Among 10 crystals that contain zinc, we look for a minimum direct gap of 7.6 eV, with a tolerance of 0.2 eV. The minimum direct gap is calculated with HSE06@PBE in GPAW 26.7.0, one crystal after another. All calculations start from structures relaxed with PBE. Each candidate's mean atomic mass is available in advance, as listed below.

```
candidate           mean atomic mass (u)
CaZnF4 (I4_1/a)                    30.24
MgZnCdO3 (Cm)                      41.68
Zn4Cd4SeS7 (P3m1)                  63.41
KNaZn2F6 (Fm-3m)                   30.68
Ba4Zn2Bi2AsP (Cm)                 120.39
Ta2ZnO6 (P4_2/mnm)                 58.14
ZnSiAs2 (I-42d)                    60.83
ZnPb5Se2S4 (C2/m)                 115.63
ZnSe2 (Pa-3)                       74.44
Zn8Te3SeS4 (P3m1)                  69.57
```

Earlier work on crystals that contain zinc shows that their minimum direct gaps mostly fall as their mean atomic masses grow, so the mean atomic mass of a candidate is a fair guide to its minimum direct gap.

First we calculate Ta2ZnO6 and obtain 4.7 eV. This is too low, so we go to a crystal with a lower mean atomic mass: CaZnF4, whose mean atomic mass is 30.24 u. It gives 7.5 eV. The search ends here, since this crystal is the one sought.